### Adjustment of pressure toward a set lattice parameter c for GaSb (wurtzite)

This search sought the pressure giving GaSb (wurtzite) a lattice parameter c of 7.011 Å, within 0.008 Å. All runs used PBEsol with the unnamed code. Runs were possible only at 0, 1, 2, 3 and 4 GPa.

At 0 GPa, the first run gave 7.098 Å.

The value so far was too high. Since pressure usually shortens the lattice parameters, the next run used 1 GPa, which gave 7.052 Å.

A straight line through the last two runs reached the target at about 1.9 GPa. The nearest available setting, 2 GPa, gave 7.013 Å.

The tolerance was met at this point, and the search for 7.011 Å was complete.